Searching crystals that contain bismuth for one with a wanted formation energy

Here is how I searched the 9 crystals that contain bismuth for one with a formation energy of −2.9265 eV/atom, to within 0.1000 eV/atom. Each formation energy was calculated separately with LDA in VASP.

The mean atomic mass, which did not need calculating, is given for each candidate in the table below.

```
candidate              mean atomic mass (u)
Bi5SbTe5Se4 (Cm)                        141
LiMgBi (half-Heusler)                    80
SnPbBi2O6 (R3)                           84
K2SnBi2S6 (P-31m)                        73
Sc2AlBiO6 (R3)                           42
CaMn2BiSb (P3m1)                         96
Bi2SbSe3 (P-3m1)                        129
InGeBiS4 (I-4m2)                         75
Bi4Sb4Te10SeS (P1)                      135
```

Earlier results for crystals that contain bismuth show that those with a higher mean atomic mass mostly have a higher formation energy, and I used this to guide the choice.

The first candidate was Bi5SbTe5Se4, with a formation energy of −0.2490 eV/atom. That is too high, so next I took a crystal with a lower mean atomic mass: K2SnBi2S6, whose mean atomic mass is 73 u. It gave −0.7677 eV/atom. To bring the value down, the next candidate needed a lower mean atomic mass, so I took Sc2AlBiO6 (42 u), which gave −3.1596 eV/atom. We have now finished three runs without finding a suitable crystal. Taken together, the search rule and the results suggest a mean atomic mass somewhere between 42 u and 73 u, with −2.9265 eV/atom as the value we were after, but there is no candidate left to try in that range. For reference, the closest value came from Sc2AlBiO6, which gave −3.1596 eV/atom.